### Finding the share of Si replaced by Sn that gives WSi2 (P6_222) a chosen lattice parameter c

Our task is to find the share of Si replaced by Sn at which WSi2 (P6_222) has a lattice parameter c of 6.5967 Å, within 0.0060 Å. Calculations with HSE06, run in the unnamed code, will answer it. We can carry out runs at 0, 2.78, 5.56 and 16.67 % and at no other settings.

Starting at 2.78 %, we find 6.6137 Å. Too high, then. One point says nothing about direction, so we add a run at 0 % and obtain 6.5964 Å. That is close enough to the target of 6.5967 Å, so we stop. For exactly 6.5967 Å, interpolation between the runs suggests a setting of about 0.05 %.